We ask at which biaxial strain in the (110) plane the minimum direct gap of Ba2ZrHfO6 (P4/mmm) reaches 5.40 eV, within 0.01 eV. HSE06@PBE calculations in GPAW 26.7.0 answer this. We used structures relaxed with PBEsol. Calculations are available only at -2.4, -1.6, -0.8 and 0 %.

The first run, at -1.6 %, gives 5.29 eV.

This falls short of the target. A single run gives no direction. At 0 %, the result is 5.40 eV. At 0 %, the result is 5.40 eV. This is within the tolerance. The search needed two runs.